Among 9 crystals that contain gallium, one is to be found whose band gap equals 1.09 eV within a tolerance of 0.20 eV. The candidates are calculated one after another, with AM05 in ABINIT 10.8.3.

Earlier calculations give the mean nearest-neighbour distance of the candidates, which is tabulated below.

| candidate | mean nearest-neighbour distance (Å) |
|---|---|
| GaF3 (ReO3 type) | 1.89 |
| GaAs (zinc blende) | 2.46 |
| Ga2BiAs (P-4m2) | 2.56 |
| Al5GaN6 (R3) | 1.89 |
| Ga2AsP (P-4m2) | 2.39 |
| Al2GaF9 (P-3m1) | 1.81 |
| GaAlN2 (P3m1) | 1.91 |
| AlGaBN3 (P3m1) | 1.73 |
| GaBSbP (P3m1) | 2.15 |

The selection is guided by earlier results for crystals that contain gallium, in which a larger mean nearest-neighbour distance mostly accompanies a smaller band gap.

The first candidate is GaAs, and its band gap is found to be 0.43 eV. Since the result falls short of the target, the next candidate should have a smaller mean nearest-neighbour distance. Ga2AsP is chosen (2.39 Å), and 1.07 eV is obtained. The crystal sought has thus been found, after two runs.